### Finding the pressure that gives Ti2Al12WMo (I4/mmm) a target lattice parameter c

At which pressure does the lattice parameter c of Ti2Al12WMo (I4/mmm) reach 16.666 Å, within 0.020 Å? We answer this with PET-MAD-S 1.6 calculations in UPET. Our choice is restricted to 0, 3, 6 and 9 GPa, because these are the only settings at which a run can be done.

We start at 3 GPa and obtain 16.788 Å. So far the result is too high. We know that pressure usually shortens the lattice parameters, and this tells us which side to move to. The next setting is 9 GPa, and it gives 16.545 Å. Fitting a straight line through the last two results gives about 6.0 GPa. The next run is at 6 GPa, as close as we can get, and it gives 16.660 Å. Since this lies within the tolerance, we stop here.